The question addressed here is what pressure gives ZnCuH3 (cubic perovskite) a volume per atom of 8.5 Å³, to within 0.1 Å³. Each step is a calculation with PBE, carried out in VASP. The available settings are limited to 0, 3, 6 and 12 GPa.

A first calculation at 0 GPa returns 8.8 Å³. The value so far is too high. Since pressure lowers the volume per atom, the next run used 6 GPa, which gave 8.1 Å³. On a straight-line estimate the target falls at about 2.6 GPa, so the next run is at the nearest setting, 3 GPa. It gives 8.4 Å³. This meets the target within the tolerance, and the search finished after three runs.

The following table sets out each of these runs in turn, from first to last.

```
pressure (GPa),volume per atom (Å³)
0,8.8
6,8.1
3,8.4
```